### Selection from crystals of three elements by maximum zone-centre phonon frequency without LO shift

The maximum zone-centre phonon frequency without LO shift is to be calculated, candidate by candidate, for 10 crystals of three elements until one matches 86 cm⁻¹ within 20 cm⁻¹. All runs use SevenNet-l3i5 in SevenNet 0.13.0. Previous calculations provide the following values of volume per atom for the candidates:

```
candidate  structure  volume per atom (Å³)
Hf4AlN3     P6_3/mmc                  13.9
Ti2VSi6         Fmmm                  13.7
RbAgI2         P-3m1                  40.0
Al2InAs3        P3m1                  25.6
KCuAs       P6_3/mmc                  25.3
TaVO4          P-4m2                  10.2
ScTaS2         P-3m1                  16.4
GaInS2          I222                  23.9
LiAu7O4         C2/m                  16.7
La3AlO6         Amm2                  14.9
```

Earlier results for crystals of three elements show that a larger volume per atom mostly goes with a lower maximum zone-centre phonon frequency without LO shift, which guides the choice of candidates.

For GaInS2, the first candidate, the maximum zone-centre phonon frequency without LO shift comes out as 338 cm⁻¹. The value is too high. Next comes RbAgI2, with a larger volume per atom of 40.0 Å³, giving 85 cm⁻¹. After two runs, this crystal is identified as the one sought.